Finding the thickness of a film with (010) faces at which AlGa2N3 (Imm2) reaches a target ionisation energy

We look for the thickness of a film with (010) faces that brings the ionisation energy of AlGa2N3 (Imm2) to 5.876 eV (tolerance 0.003 eV), using PBE+D3(BJ) in GPAW 26.7.0. The geometries are those relaxed beforehand with PBEsol. Runs are possible only at 4.7, 9.5, 14.2 and 18.9 Å.

The first run, at 14.2 Å, gives 5.867 eV.

The value lies below the target, and a single point gives no direction. We therefore try 18.9 Å and get 5.875 eV.

This meets the target of 5.876 eV within the tolerance, and the search stops.